### Finding the share of Sr replaced by Ba that sets the density of SrCl2 (fluorite)

This search looks for the share of Sr replaced by Ba at which the density of SrCl2 (fluorite) comes to 3.54 g/cm³, within 0.02 g/cm³. Each run uses PET-OMAD-S in UPET. Only the values 0, 25, 50, 75 and 100 % can be sampled in the calculations.

The first run, at 50 %, gives 3.43 g/cm³. The value is too low. A second run, at 0 %, is needed to see which way to go. It gives 3.19 g/cm³. The last two runs, joined by a straight line, point to about 73 %. At 75 %, the nearest available setting, the result is 3.54 g/cm³. This meets the target of 3.54 g/cm³ within the tolerance. The search ends.